### Searching crystals that contain lanthanum for a target volume per atom

The task is to find which of 12 crystals that contain lanthanum has a volume per atom of 26.9 Å³, to within 0.8 Å³. We work through the candidates one by one. The calculations use PBE in VASP 6.6.1.

We already know the mean atomic mass for all candidates. The table shows these values.

| candidate | structure | mean atomic mass (u) |
|---|---|---|
| LaNb2AlO8 | C2 | 40.0 |
| LaNiRhGe2 | P4/nmm | 89.2 |
| LaGaGe | I-4m2 | 93.8 |
| NaLaPb2O6 | I-42m | 67.2 |
| LaScRu2O6 | R3 | 48.2 |
| LaY2AlO6 | Cm | 44.0 |
| La2ZnAgSb4 | P-4m2 | 117.3 |
| La2MnFeO6 | P4/mmm | 48.5 |
| LaB6 | Pm-3m | 29.1 |
| LaGaBi2O6 | R3 | 72.3 |
| NaLaAsI | P4/mmm | 90.9 |
| LaAsTe3 | P2_1/m | 119.3 |

I used a trend from earlier results for crystals that contain lanthanum. In these, a higher mean atomic mass mostly comes with a larger volume per atom.

The search begins with LaScRu2O6. Its volume per atom is 12.2 Å³. That value is too low. We move to a higher mean atomic mass and take La2ZnAgSb4, whose mean atomic mass is 117.3 u. The result is 26.7 Å³. This is within the tolerance. So this crystal is the one, found after two runs.